Calculations with PBE+D3(BJ) in VASP 6.6.1 determine at which biaxial strain in the (001) plane the volume per atom of SnSeS (P1) reaches 23.96 Å³ within 0.02 Å³. Runs exist for -0.5, 0, +0.5 and +1 % and for no other setting.

We start at 0 %, which gives 24.09 Å³. The result is too high. It is known that stretching a crystal usually gives it more volume, which points to -0.5 %. The run at -0.5 % gives 23.97 Å³. This meets the target within tolerance, which ends the search.